Matching a wanted ionisation energy within films with (10-10) faces

Target: an ionisation energy of 4.37 eV, with a tolerance of 0.10 eV, from a pool of 14 films with (10-10) faces. We calculate candidates one by one with PBEsol in GPAW 26.7.0. The table shows the band gap of every candidate, taken from earlier calculations.

| candidate | crystal structure | film | band gap (eV) |
|---|---|---|---|
| C(10-10) | P6_3/mmc | 4.3 Å, H-capped | 2.55 |
| AlF3(10-10) | R-3c | 7.1 Å | 6.06 |
| CsICl2(10-10) | R-3m | 5.4 Å | 2.02 |
| Mg3Zn2CdTe6(10-10) | P31m | 13.4 Å | 1.94 |
| GaSb(10-10) | wurtzite | 11.2 Å | 0.41 |
| CaMgO2(10-10) | R-3m | 4.6 Å | 1.77 |
| Ba3ICl5(10-10) | – | 14 Å, I at the surface | 3.51 |
| BN(10-10) | – | 9 Å, B at the surface | 3.70 |
| CsRbCl2(10-10) | P-3m1 | 16.0 Å | 4.52 |
| Zn3Te2Se(10-10) | – | 11 Å, Se at the surface | 1.53 |
| ZnS(10-10) | P6_3mc | 4.4 Å | 0.75 |
| Pb3Te2Se(10-10) | P-3m1 | 7.7 Å | 0.55 |
| ZrSiC2(10-10) | P6_3mc | 8.5 Å | 0.22 |
| ZnTe(10-10) | wurtzite | 14.8 Å | 1.59 |

The choice follows a trend seen for films with (10-10) faces. Earlier results show that a larger band gap mostly comes with a higher ionisation energy. For ZrSiC2(10-10), the first candidate, the ionisation energy is 3.18 eV. Too low, which points to a larger band gap. Zn3Te2Se(10-10), at 1.53 eV, gives 5.42 eV. A linear estimate through the last two points suggests a band gap near 0.92 eV. ZnS(10-10), with 0.75 eV, is the nearest candidate left, and it gives 4.93 eV. Too high, which points to a smaller band gap. GaSb(10-10), at 0.41 eV, gives 4.51 eV. Look at the interval first. The rule and the results put the wanted band gap between 0.22 eV and 0.41 eV. Then look at what is still untried: none of it lands in that interval. That leaves GaSb(10-10) as the closest result, at 4.51 eV, after four runs.